# How the biaxial strain in the (001) plane controls the mean nearest-neighbour distance of SrHfO3 (I4/mcm)

The task is to find the biaxial strain in the (001) plane at which SrHfO3 (I4/mcm) has a mean nearest-neighbour distance of 2.157 Å, to within 0.001 Å, using calculations with PBEsol in SIESTA. The set of possible settings is fixed: runs can be made at -2.25, -1.5, -0.75 and 0 %, but not at any other value.

The first calculation, at -0.75 %, yields 2.164 Å. Our current result is too high, and we know that stretching a crystal usually moves its atoms apart. This tells us which side of the range to search, and the next run, with -1.5 %, gives 2.157 Å. The result is within the accepted tolerance, so we can stop.